**Target mean nearest-neighbour distance search across crystals that contain indium**

We search 11 crystals that contain indium for one with a mean nearest-neighbour distance of 3.023 Å, give or take 0.030 Å, running revPBE+D3(BJ) in CP2K 2026.2 for one candidate at a time.

Each candidate comes with a known mean atomic mass, as follows:

| candidate | structure | mean atomic mass (u) |
|---|---|---|
| InSb | Pmmn | 118 |
| Rb2InAgBr5Cl | I4mm | 83 |
| Ga4InAs3P2 | R3m | 68 |
| Ba3Ca3InBiO2 | P-4m2 | 89 |
| AlIn2P2N | Imm2 | 55 |
| AlIn2AsP2 | Cm | 66 |
| Ga4InN5 | I-4m2 | 46 |
| Rb2InAgBr6 | Fm-3m | 87 |
| In2AsN | P-4m2 | 80 |
| InN | wurtzite | 64 |
| InSe | P-6m2 | 97 |

The choice follows a trend from earlier results: in crystals that contain indium, the mean atomic mass and mean nearest-neighbour distance mostly rise together, so a higher mean atomic mass points to a larger mean nearest-neighbour distance.

Starting candidate InN. Result: 2.175 Å. We need a higher value and turn to InSe, with a higher mean atomic mass of 97 u. It returns 2.661 Å. Too low. We pick InSb with a higher mean atomic mass of 118 u and obtain 3.005 Å. This crystal fits 3.023 Å, so the search closes after three runs.